### Setting the mean nearest-neighbour distance of SrRuO3 (Imma) by adjusting the biaxial strain in the (001) plane

At what biaxial strain in the (001) plane does SrRuO3 (Imma) reach a mean nearest-neighbour distance of 2.1036 Å, to within 0.0006 Å? Calculations with PBE in the unnamed plane-wave code answer this. The set of possible runs is fixed: -0.75, 0, +0.75 and +1.5 %.

We start at 0 %, which gives 2.1003 Å.

The current value is too low. It is known that stretching a crystal usually moves its atoms apart, so +0.75 % is the sensible next step. The run at +0.75 % gives 2.1035 Å.

That is close enough to the target of 2.1036 Å, and the search stops after two runs.